At which strain along [100] under uniaxial stress does the transverse strain of TiMo5 (P4/mmm) reach -0.27 %, within 0.06 %? We answer this with PBE calculations in VASP 6.6.1. We can only run the calculation at the following settings: -2, -1, +1 and +2 %.

The first run, at -1 %, gives 0.28 %.
The current value is too high, and since a crystal that is stretched in one direction usually shrinks across it, we choose +1 % for the next run. It yields -0.28 %.
With this, we are within the tolerance of the target, and no further runs are needed.